A search by effective hole mass among crystals of space group C2

Search among 8 crystals of space group C2 for an effective hole mass of 0.293 mₑ, within 0.040 mₑ. Each effective hole mass is calculated separately, with PBEsol in the unnamed plane-wave code.

The table lists the band gap of each candidate. The values come from earlier calculations.

| candidate | band gap (eV) |
|---|---|
| Al3InSb2As2 | 1.0 |
| MnZnAl4Te8 | 0.4 |
| Cs2Ag2SiGeO6 | 1.5 |
| MgZnSi2Sb2As2 | 0.4 |
| AlGaP2S8 | 1.8 |
| ZnAu2SiSe2S2 | 0.6 |
| AlGaP2Se8 | 0.9 |
| Ti2SiGeO8 | 4.1 |

Earlier results for crystals of space group C2 show a trend. Those with a larger band gap mostly have a larger effective hole mass. This guides the choice.

AlGaP2Se8 is calculated first. It gives 0.461 mₑ.

The last result is too high. So a crystal with a smaller band gap is next: ZnAu2SiSe2S2, with 0.6 eV. It gives 0.642 mₑ.

For ZnAu2SiSe2S2 the value went the wrong way. The rule of thumb failed here. The band gap is not the only factor. The search continues. Since the result is too high, the next candidate has a smaller band gap. This is MnZnAl4Te8, with 0.4 eV. Its result: 0.309 mₑ.

This is the crystal that was sought.